For In2SbAs (P-4m2), the volume per atom is to reach 29.091 Å³, within 0.300 Å³. The share of In replaced by Al needed for this is found with LDA calculations in VASP. Runs are available only at 0, 25, 50, 75 and 100 %.

Starting at 100 %, the value is 25.516 Å³. The opening run used the extreme setting at one end. Its result was too low. So the search moves inward to 50 %. This gives 27.848 Å³. By a linear estimate from the last two runs, the target lies at about 23 %. The next run is at 25 %, the closest setting. It gives 29.154 Å³. This is within the tolerance. The search ends here.